# Matching a wanted minimum direct gap within crystals that contain strontium

Which of 9 crystals that contain strontium has a minimum direct gap of 1.493 eV, within 0.080 eV? The minimum direct gap is calculated with r2SCAN+rVV10 in VASP 6.6.1, one candidate at a time. Earlier calculations give the following values of formation energy for the candidates:

| candidate | structure | formation energy (eV/atom) |
|---|---|---|
| Sr2TaBiO6 | Pmm2 | −2.6860 |
| SrSnO3 | P6_3mc | −2.2824 |
| SrSnBr2O2 | P4mm | −1.9168 |
| SrMgO2 | P4/mmm | −2.6655 |
| SrMgTe2 | P4/mmm | −1.3728 |
| SrSn3O4 | Cm | −1.6873 |
| SrSnS3 | P6_3mc | −1.1670 |
| SrMgS2 | P4/mmm | −1.9229 |
| SrMgSe2 | P4/mmm | −1.7516 |

The choice is guided by earlier results for crystals that contain strontium: where the formation energy is higher, the minimum direct gap is mostly smaller.

The search starts with SrSnS3, whose minimum direct gap comes out as 0.499 eV. To bring the value up, SrSn3O4 with a lower formation energy (−1.6873 eV/atom) is calculated next: 1.127 eV. By a straight line through the last two results, the target lies at a formation energy of about −1.9905 eV/atom. SrMgS2 (−1.9229 eV/atom) is nearest and yields 2.251 eV. The last two results, joined by a straight line, reach the target at a formation energy of about −1.7640 eV/atom. Of the remaining crystals, SrMgSe2 with −1.7516 eV/atom is closest. It gives 1.544 eV. With the result inside the tolerance of the target, this crystal is the one sought. The search took four runs.